**A target minimum direct gap among crystals that contain gallium**

Task: among 11 crystals that contain gallium, find one whose minimum direct gap is 4.9 eV, within 0.1 eV. The minimum direct gap comes from HSE06 calculations in VASP 6.6.1, done one at a time. Before these calculations, the structures had been relaxed with PBEsol.

The table below gives the mean atomic mass of each candidate, known in advance.

\begin{tabular}{lrr}
\hline
candidate & structure & mean atomic mass (u) \\
\hline
AlGa5N6 & P3m1 & 38.30 \\
YAl4GaN6 & Cm & 29.22 \\
MgGaInO4 & R3m & 38.98 \\
ScGa3In2N6 & P31m & 47.32 \\
GaBSb2 & P-4m2 & 81.01 \\
Al4GaIn3O12 & R3 & 35.70 \\
Sc2AlGaO6 & P-6m2 & 28.26 \\
LiGaO2 & P4\_12\_12 & 27.17 \\
SrLi3GaTe4 & P-43m & 76.51 \\
MgScGaO4 & R3m & 29.00 \\
LaAlGa2O6 & R3 & 40.13 \\
\hline
\end{tabular}

Previous results for crystals that contain gallium suggest a link: a higher mean atomic mass mostly comes with a smaller minimum direct gap. The choice of candidates follows this. First comes GaBSb2, with a minimum direct gap of 0.6 eV. The value lies below the target, so the next candidate needs a lower mean atomic mass. Sc2AlGaO6, with 28.26 u, gives 5.2 eV. A linear estimate through the last two points gives a mean atomic mass of about 31.70 u. The nearest candidate still untried is YAl4GaN6, at 29.22 u, and it gives 4.3 eV. Too low. The search moves to a lower mean atomic mass and takes MgScGaO4 (29.00 u). Its result is 5.0 eV. This is the crystal the search was aiming for.